# Solving for the biaxial strain in the plane normal to [001] at which TiC (rock salt) reaches a target pressure

The question is at which biaxial strain in the plane normal to [001] the pressure of TiC (rock salt) reaches 11.7 GPa. A tolerance of 0.6 GPa is allowed. Calculations with r2SCAN in the unnamed plane-wave code answer it. The available settings are -3, -2.5, -2, -1.5, -1 and −0.5 %. No others can be used.

A run at −3 % comes first. It returns 14.1 GPa. The value so far is too high. We know that stretching a crystal lowers the pressure in it. The next setting is therefore −2 %. It gives 8.9 GPa.

A straight line through the last two runs reaches the target at about −2.54 %. The nearest available setting is −2.5 %. It gives 11.4 GPa. That lies within the tolerance. The search took three runs.